### In2CuAuSn4 (P-3m1): density against biaxial strain in the (10-10) plane

Question: at which biaxial strain in the (10-10) plane does the density of In2CuAuSn4 (P-3m1) reach 8.318 g/cm³, within 0.009 g/cm³? We answer this with PBEsol calculations in VASP. Runs are only possible at -2.4, -1.6, -0.8 and 0 %.

Run 1 is at −2.4 % and gives 8.379 g/cm³.

The last result is too high. The relevant physics is that stretching a crystal usually lowers its density. −0.8 % lies on the side this suggests. Its result is 8.266 g/cm³.

A straight line through the last two runs reaches the target at about −1.54 %. The nearest available setting is −1.6 %, which gives 8.323 g/cm³.

Result: −1.6 % gives 8.323 g/cm³, which meets the target.